Finding the biaxial strain in the (0001) plane that gives Pt2SnSe6 (P-3m1) the wanted volume per atom

The goal is a volume per atom of 22.81 Å³ for Pt2SnSe6 (P-3m1), with a tolerance of 0.01 Å³, and the setting we vary is the biaxial strain in the (0001) plane. Each run is an r2SCAN+D3(BJ) calculation in VASP 6.6.1. The set of possible runs is limited to 0, +1, +2 and +3 %.

At 0 %, the first calculation comes out at 22.76 Å³.

The current value is too low. It is known that stretching a crystal usually gives it more volume. Following that, the next setting is +1 %, with a result of 22.82 Å³.

That meets the target of 22.81 Å³ within the tolerance. The search took two runs in total.

An interpolation between the runs puts an exact 22.81 Å³ at roughly +0.83 %.